Among 14 crystals of space group P4/mmm that contain lead, we look for a formation energy of −0.5299 eV/atom, within 0.1000 eV/atom, and run PBE in CP2K on one candidate at a time.

Previous calculations supply the mean nearest-neighbour distance for each candidate, listed here.

```
candidate   mean nearest-neighbour distance (Å)
CaZr2PbO6                                  2.25
CsPbI2Cl                                   3.31
CaHf2PbO6                                  2.22
K2SnPbBr6                                  3.20
Hf2TiPb3O9                                 2.19
Li2AlPb                                    2.95
K2SnPbCl6                                  3.04
Ti2SnPbO6                                  2.14
CaSn2PbO6                                  2.22
LaSn2Pb                                    3.47
Li2SnPb                                    3.07
HfTiPb2O6                                  2.16
Pb4Se3S                                    3.06
CaTi2PbO6                                  2.12
```

The choice follows a trend in earlier results for crystals of space group P4/mmm that contain lead: a larger mean nearest-neighbour distance usually comes with a higher formation energy.

The search starts with HfTiPb2O6 and yields −2.4328 eV/atom. The value falls short, so we move to K2SnPbBr6, with a larger mean nearest-neighbour distance of 3.20 Å. It returns −1.2701 eV/atom. The result falls short of the target. We therefore pick LaSn2Pb, whose mean nearest-neighbour distance is larger at 3.47 Å, and obtain −0.4938 eV/atom. The search therefore ends with this crystal after three runs.